The Grüneisen parameter of GaN (wurtzite) is to be brought to 0.69, within 0.01, by adjusting the pressure. Each setting is calculated with PBEsol using VASP. Calculations are available only at the following settings: 0, 4, 8 and 12 GPa.

The first setting tried is 0 GPa, and the value there is 0.84. With the first value too high at an end of the available range, all remaining settings lie on one side of it. Next comes 4 GPa, at which the result is 0.79. A straight line through the last two runs reaches the target at about 12.0 GPa. The nearest available setting is 12 GPa, which gives 0.69. As this falls within the tolerance, the search is complete.